**Reaching a set maximum zone-centre phonon frequency without LO shift in Zn2CdS3 (Imm2) by varying the biaxial strain in the (100) plane**

I looked for the biaxial strain in the (100) plane at which the maximum zone-centre phonon frequency without LO shift of Zn2CdS3 (Imm2) hits 307.6 cm⁻¹ (tolerance 0.7 cm⁻¹), using PBE in VASP. Runs are only available at -0.5, 0, +0.5 and +1 %.

First run at 0 %, result 309.6 cm⁻¹. Too high. With one point the direction is unclear, so a second run at +0.5 % gives 306.1 cm⁻¹. There is no setting that hits 307.6 cm⁻¹. It falls between the results of the adjacent settings 0 % and +0.5 %, both outside the tolerance. Closest: +0.5 %, with 306.1 cm⁻¹. By linear interpolation the target corresponds to about +0.29 %.